### Search among films that contain oxygen for a target electron affinity

Objective: identify which of 10 films that contain oxygen has an electron affinity of 3.2 eV, within 0.1 eV. The electron affinity is calculated for one candidate at a time with r2SCAN in VASP 6.6.1.

Values of band gap for all candidates are available from earlier calculations and are given in the table.

```
candidate,crystal structure,film,band gap (eV)
LiNbO3(001),C2/c,4.9 Å,3.40
KIO3(11-20),R3m,9.2 Å,3.58
NaNiO2(100),C2/m,5.0 Å,0.32
Nb2O5(010),Pmmn,19.5 Å,1.61
TaInO4(001),P2/c,10.3 Å,3.27
NaCoO2(11-20),R-3m,7.2 Å,0.39
TiZnO3(0001),R-3,13.8 Å,3.55
NbVBi2O8(100),I-4m2,11.1 Å,2.88
Ba2YTaO6(110),Fm-3m,11.9 Å,2.85
Ge2N2O(110),Cmc2_1,14.8 Å,2.59
```

For films that contain oxygen, earlier results indicate that band gap and electron affinity mostly move in opposite directions: a larger band gap goes with a smaller electron affinity. This relation is used to select candidates.

The first candidate is Nb2O5(010). Its electron affinity is 4.5 eV. To lower the result, TaInO4(001) is chosen, whose band gap is larger (3.27 eV). Its value is 3.7 eV. Above target. Selecting a larger band gap: KIO3(11-20), band gap 3.58 eV, result 2.7 eV. From a linear estimate, the target corresponds to a band gap near 3.42 eV. LiNbO3(001), with 3.40 eV, is the nearest remaining choice and gives 3.2 eV. This is the crystal that was looked for. No further candidates are examined.